Searching over the strain along [111] under uniaxial stress for a target volume per atom in AlSb (zinc blende)

The task is to find the strain along [111] under uniaxial stress at which AlSb (zinc blende) has a volume per atom of 29.98 Å³, within 0.01 Å³. The calculations are carried out with MACE-MPA-0 in MACE. The set of available settings is limited to -1, -0.5, 0, +0.5 and +1 %.

A first run at 0 % yields 29.91 Å³. The current value is too low, and stretching a crystal usually gives it more volume. This points towards +1 %, where the result is 30.06 Å³. A straight line through the last two runs reaches the target at about +0.47 %. The nearest available setting is +0.5 %, which gives 29.99 Å³. As this falls within the tolerance, we stop the search, having made three runs in total.

All of the runs mentioned in this section are set out in the table below, in order of when they were carried out.

| strain (%) | volume per atom (Å³) |
|---|---|
| 0 | 29.91 |
| 1 | 30.06 |
| 0.5 | 29.99 |